At which share of Al replaced by Sc does the mean nearest-neighbour distance of GaAl3N4 (Pm) come to 1.9736 Å, within 0.0080 Å? The search answers this with PBE calculations in Quantum ESPRESSO. Calculations are available only at 0, 33.3, 66.7 and 100 %.

At 33.3 %, the first run gives 1.9287 Å. The result is too low. A single run cannot show the direction. The next run is at 66.7 %, and it gives 1.9698 Å. The result matches the target of 1.9736 Å within the tolerance. No further run is needed.